This search goes through 9 films with (111) faces to find a surface energy of 3.2 J/m², within 0.1 J/m². One candidate is calculated at a time, using PBEsol in Quantum ESPRESSO. The mean nearest-neighbour distance of each candidate is known from earlier calculations:

| candidate | crystal structure | film | mean nearest-neighbour distance (Å) |
|---|---|---|---|
| Au3Pd(111) | Cu3Au type | 7.0 Å | 2.827 |
| W(111) | bcc | 7.3 Å | 2.585 |
| YSn3(111) | Cu3Au type | 8.0 Å | 3.187 |
| Cu3Au(111) | Cu3Au type | 6.4 Å | 2.572 |
| Fe(111) | bcc | 9.7 Å | 2.358 |
| TiZn3(111) | Cu3Au type | 11.1 Å | 2.676 |
| LaPd3(111) | Cu3Au type | 7.2 Å | 2.865 |
| TiPt3(111) | Cu3Au type | 6.8 Å | 2.691 |
| Al3Cu(111) | Cu3Au type | 9.0 Å | 2.667 |

Among films with (111) faces, a larger mean nearest-neighbour distance mostly goes with a lower surface energy, according to earlier results. The search uses this as a guide.

The search starts with Al3Cu(111), which gives 0.9 J/m². Since the value is too low, Cu3Au(111) is chosen next for its smaller mean nearest-neighbour distance, 2.572 Å. It gives 1.5 J/m². Too low. The search moves to a smaller mean nearest-neighbour distance and takes Fe(111) (2.358 Å). Its result is 3.2 J/m². The result meets the target value 3.2 J/m². This crystal is the one sought, found after three runs.